# Screening sheets that contain selenium for a target minimum direct gap

Among 10 sheets that contain selenium, we look for one whose minimum direct gap equals 1.030 eV, within 0.020 eV, calculating one candidate after another with PBE+D3(BJ) in the unnamed plane-wave code. The table below collects the mean nearest-neighbour distance of the candidates from earlier calculations.

| candidate | form | mean nearest-neighbour distance (Å) |
|---|---|---|
| ZnSnSe2 | parallel, Se over Se | 2.562 |
| BiSb3Te3Se3 | single layer | 2.927 |
| Mo3Se5S | 3 layers | 2.483 |
| Hf3SeS5 | 2 layers | 2.549 |
| Bi5SbTe8Se | 2 layers | 3.057 |
| PtSn2Se2S4 | 2 layers | 2.493 |
| Bi2TeSe2 | 3 layers | 2.946 |
| Re3Se4Cl | single layer | 2.479 |
| Bi3SbTe3Se3 | single layer | 2.922 |
| In4TeSeS2 | 2 layers | 2.597 |

The search draws on earlier results for sheets that contain selenium, which show that a larger mean nearest-neighbour distance mostly comes with a smaller minimum direct gap.

The first candidate is In4TeSeS2, with a minimum direct gap of 1.151 eV. Too high, so we turn to Bi3SbTe3Se3, whose mean nearest-neighbour distance of 2.922 Å is larger. It gives 1.182 eV. Contrary to the rule of thumb, Bi3SbTe3Se3 lands further from the target, which shows that the mean nearest-neighbour distance is not the only factor. We continue. Since the value is too high, the next choice is Bi5SbTe8Se, with a larger mean nearest-neighbour distance of 3.057 Å. The calculation returns 0.556 eV. Joining the last two results by a straight line gives a mean nearest-neighbour distance of roughly 2.955 Å. We take Bi2TeSe2 (2.946 Å), the nearest candidate left, and obtain 0.646 eV. Too low, so we turn to BiSb3Te3Se3, whose mean nearest-neighbour distance of 2.927 Å is smaller. It gives 1.023 eV. That identifies the crystal in question, which ends the search after five runs.